**Screening crystals that contain aluminium for a target mean nearest-neighbour distance**

The search covers 12 crystals that contain aluminium and looks for a mean nearest-neighbour distance of 2.573 Å within 0.030 Å. Each candidate is calculated in turn with MACE-MPA-0 in MACE. The mean atomic mass of each candidate is already known:

| candidate | mean atomic mass (u) |
|---|---|
| LaTa2AlO8 (Cm) | 55 |
| AlTl (R-3m) | 116 |
| Al2GaAg3O6 (C2/m) | 45 |
| Al2In2As3P (R3m) | 67 |
| LaY2AlO6 (Pmn2_1) | 44 |
| TaMnAlCo (F-43m) | 80 |
| YAl2GaN4 (P3m1) | 34 |
| Al3Ga5As8 (Cm) | 64 |
| Mg2Al3GaO8 (Cm) | 23 |
| Y2ScAlO6 (I4/m) | 35 |
| Al3InCd2O8 (R-3m) | 39 |
| TiAl2W3C2 (P-3m1) | 85 |

The choice is guided by earlier results for crystals that contain aluminium: a higher mean atomic mass there mostly comes with a larger mean nearest-neighbour distance.

Al2In2As3P comes first and gives 2.507 Å. Next, with a higher mean atomic mass: TaMnAlCo (80 u), giving 2.572 Å. The crystal therefore meets the target 2.573 Å, which completes the search.